## Finding the share of In replaced by Sc that gives In2FeS4 (spinel) a chosen formation energy

This section describes a search for the share of In replaced by Sc that brings the formation energy of In2FeS4 (spinel) to −1.54 eV/atom, within a tolerance of 0.05 eV/atom. All runs used PBE in SIESTA 5.4.2. The setting can take only the values 0, 25, 50, 75 and 100 %, and no other values were available for the calculations.

We started at 75 %, which gives −1.25 eV/atom.
This lies above the target. To learn in which direction the value changes, a second run was made at 50 %, giving −1.00 eV/atom.
The last step went in the wrong direction, so the next run is on the other side, at 100 %. It gives −1.51 eV/atom.
That result lies within the tolerance, so the search stops after three runs.

Each run mentioned in the text appears in the table below, arranged in the order of calculation.

| share replaced (%) | formation energy (eV/atom) |
|---|---|
| 75 | −1.25 |
| 50 | −1.00 |
| 100 | −1.51 |